Problem: which of 11 crystals of the CsCl type has a transverse speed of sound of 3.16 km/s, within 0.10 km/s? We calculate the transverse speed of sound one candidate at a time, with r2SCAN in VASP. The table lists the volume per atom of each candidate. These values come from earlier calculations.

| candidate | volume per atom (Å³) |
|---|---|
| FeSi | 10.15 |
| HfPt | 18.13 |
| RbAu | 34.44 |
| CsI | 49.10 |
| LaCd | 30.30 |
| TaNb | 18.02 |
| GaRu | 13.52 |
| AlRu | 13.29 |
| YAu | 23.08 |
| CaIn | 28.40 |
| FeCo | 11.42 |

Earlier results for crystals of the CsCl type show a trend. Those with a larger volume per atom mostly have a lower transverse speed of sound. We use this to guide the choice. The first candidate is AlRu. Its transverse speed of sound comes out as 3.85 km/s. Too high. Next comes HfPt, with a larger volume per atom of 18.13 Å³. It yields 1.46 km/s. A linear estimate from the last two results suggests a volume per atom of about 14.69 Å³. Among those left, GaRu is nearest, at 13.52 Å³. Its result is 3.13 km/s. The result agrees with the target 3.16 km/s within the tolerance. The search ends with this crystal after three runs.